The question is which of 10 crystals of space group Pmmm that contain molybdenum has a maximum atomic spin moment of 1.94 μB, within 0.09 μB. I calculated the maximum atomic spin moment one candidate at a time with PBEsol in VASP 6.6.1.

Earlier calculations give the mean nearest-neighbour distance of each candidate, listed in the table below.

| candidate | mean nearest-neighbour distance (Å) |
|---|---|
| TiNb2MoO8 | 1.99 |
| FeNi2Mo | 2.46 |
| MnMoB4 | 1.92 |
| HfTi2MoO8 | 1.99 |
| Zr2MnMoB8 | 2.00 |
| FePt2Mo | 2.65 |
| MnNi2Mo | 2.46 |
| CoNi2Mo | 2.43 |
| FeCu2Mo | 2.42 |
| WMoO5 | 1.90 |

Among crystals of space group Pmmm that contain molybdenum, a larger mean nearest-neighbour distance has mostly gone with a larger maximum atomic spin moment in earlier results. I relied on that when picking candidates. The first candidate is FePt2Mo, and its maximum atomic spin moment comes out as 2.63 μB. Since the value is too high, the next choice is FeCu2Mo, whose mean nearest-neighbour distance is smaller at 2.42 Å. The result is 1.90 μB. So this is the crystal I was looking for.